Target: a band gap of 3.921 eV for Mg2SeS (P3m1), within 0.020 eV. Setting varied: pressure. Method: G0W0@LDA in ABINIT 10.8.3. Before these calculations, all structures had been relaxed with PBE. The data set covers 0, 2, 4 and 6 GPa and no other settings.

The search begins at 6 GPa, with a result of 4.397 eV. The first run used a setting at one end of the range. Its result was too high. Only settings on one side are left. The next run uses 2 GPa and gives 4.087 eV.

The last two runs give a linear estimate of about -0.1 GPa. The next run is at 0 GPa, the nearest available setting. It gives 3.922 eV. This matches the target of 3.921 eV within the tolerance. The search stops after three runs.

Each run described above appears in the table below, in order.

```
pressure (GPa)	band gap (eV)
6	4.397
2	4.087
0	3.922
```